Ga4SbAs3 (Cm): adjusting the thickness of a film with (010) faces to reach a given ionisation energy

In this exercise we ask at which thickness of a film with (010) faces the ionisation energy of Ga4SbAs3 (Cm) reaches 5.078 eV, within 0.020 eV. We answer the question with PBEsol calculations in GPAW. The set of possible settings is fixed: runs can be made at 4.1, 6.1, 8.2 and 10.2 Å, but not at any other value.

As a starting point we take 10.2 Å, and the result is 4.973 eV.

Run one took an extreme setting and fell short. Settings on one side are all that is left. Trying 6.1 Å gives 5.201 eV.

Since the results at 6.1 Å and 10.2 Å bracket the target, the next run is at 8.2 Å, in between, and gives 5.070 eV.

This result is within the tolerance, which completes the search.